Here 13 crystals of 5 elements are searched for a formation energy of -0.256 eV/atom, within 0.030 eV/atom. PET-MAD-S 1.6+D3(BJ) runs in UPET 0.3.1 take them one after another.

For all candidates, the mean atomic mass is available beforehand:

```
candidate	mean atomic mass (u)
Ga6In6Sb9As2P (P1)	99
Al2In2SbAsP2 (Pmm2)	68
Al2AsPSe4S4 (P-4)	50
Ti2PdPtSiGe (Pmm2)	83
Sc2Al2GaInN6 (C2)	34
HfSi3GeSnN8 (Pm)	40
HgH4C3Br2N (P-1)	38
AlIn3SbAsP2 (Pmm2)	79
Ga3CuAsPTe2 (I2_12_12_1)	79
Al2Ga8Sb6As3P (P1)	80
Ga2In2SbAs2P (C2)	84
Al2Ga8Sb6AsP3 (P1)	76
Mg3ZnSi2Ge2N8 (P1)	28
```

In earlier results on crystals of 5 elements, mean atomic masses and formation energies mostly rise together: a higher mean atomic mass, a higher formation energy. That guides the choice. To begin, Sc2Al2GaInN6 was calculated. It gives -1.233 eV/atom. The last result is below the target, so the search moves to a higher mean atomic mass. Ga6In6Sb9As2P, with 99 u, gives -0.236 eV/atom. That matches -0.256 eV/atom within the tolerance, so this is the crystal.